It is to be determined at which biaxial strain in the (0001) plane the minimum direct gap of SnS2 (CdI2 type) is 1.818 eV, with a tolerance of 0.009 eV. PBE+D3(BJ) calculations in Quantum ESPRESSO 7.5 are used for this. Runs are possible at -1.5, -1, -0.5 and 0 % and at no other settings.

A first run was made at 0 %, giving 1.681 eV. The first run was made at an end of the available range, and the value obtained was too low. Only settings on one side therefore remain, and -1 % is used next. A value of 1.870 eV is obtained.

The linear estimate based on the last two runs is about -0.72 %. Since -0.5 % is the nearest available setting, it was chosen, giving 1.823 eV. The value is accepted, since it falls within the tolerance of the target. The search ends after three runs.